Identifying a crystal with a given Young's modulus among crystals of three elements

We search 13 crystals of three elements for one with a Young's modulus of 208.63 GPa within 9.00 GPa, calculating Young's modulus with PET-OMAD-S in UPET for one candidate at a time.

The mean nearest-neighbour distance of the candidates, known from previous calculations, is listed below.

| candidate | mean nearest-neighbour distance (Å) |
|---|---|
| La4PN3 (Pm-3m) | 2.7490 |
| LiGaGe (half-Heusler) | 2.5714 |
| Li3BiO4 (Pmn2_1) | 1.9644 |
| TiGaN2 (P4/mmm) | 2.0928 |
| TiVGe4 (F222) | 2.5793 |
| LuPd2Sn (Heusler) | 2.8671 |
| Zn3HgTe4 (P-43m) | 2.6614 |
| K4H3F (Pm-3m) | 2.7534 |
| Zr2SiC (Pmc2_1) | 2.3335 |
| LuNbSi2 (Pmc2_1) | 2.5508 |
| MgPb2Se3 (P-3m1) | 2.8981 |
| CuAuSb2 (P-3m1) | 2.6891 |
| Zn3CdO4 (Pm-3m) | 2.2030 |

The selection is guided by earlier results for crystals of three elements: in these, the Young's modulus mostly falls as the mean nearest-neighbour distance rises. The first calculation, for CuAuSb2, yields 65.84 GPa. The last value lies below the target. Moving to a smaller mean nearest-neighbour distance, Zr2SiC (2.3335 Å) is calculated, and 267.31 GPa is obtained. This is above the target, so the next candidate has a larger mean nearest-neighbour distance: LuNbSi2, with a mean nearest-neighbour distance of 2.5508 Å. It gives 210.81 GPa. The crystal therefore matches the target of 208.63 GPa within tolerance, after three runs.